### The share of Na replaced by K required for a target Young's modulus of NaH (rock salt)

The Young's modulus of NaH (rock salt) should reach 37.3 GPa, within 1.0 GPa. The share of Na replaced by K needed for this is found from PBEsol+D3 calculations in SIESTA 5.4.2. Calculations are available only at the following settings: 0, 25, 50, 75 and 100 %.

The run at 100 % comes first and gives 26.1 GPa. Because the first setting lay at the limit of the range and the value came out too low, only one side is left to search. The run at 50 % gives 33.6 GPa. A straight line through the two latest runs gives about 25 %. Rounded to the nearest setting, 25 %, the run yields 37.8 GPa. With this value inside the tolerance, the search is complete after three runs.